The task is to determine the strain along [001] under uniaxial stress at which the product of resistivity and mean free path of MgAu (CsCl type) reaches 8.69 ×10⁻¹⁶ Ω m², within 0.01 ×10⁻¹⁶ Ω m². This is addressed by calculations with PBEsol in the unnamed plane-wave code. Only the following settings can be evaluated: -2.4, -1.6, -0.8 and 0 %.

The search begins at 0 %, which gives 8.76 ×10⁻¹⁶ Ω m². With the first run at the limit of the range giving too high a value, the remaining settings all lie on one side of it. Of these, −0.8 % is taken next. The result is 8.74 ×10⁻¹⁶ Ω m².

Using a linear estimate from the last two runs, the target lies at about −2.80 %. The nearest available setting, −2.4 %, gives 8.65 ×10⁻¹⁶ Ω m². The linear estimate based on the last two runs is approximately −1.69 %. The closest setting that can be used is −1.6 %, and it yields 8.69 ×10⁻¹⁶ Ω m². This meets the tolerance, and the search is complete after four runs.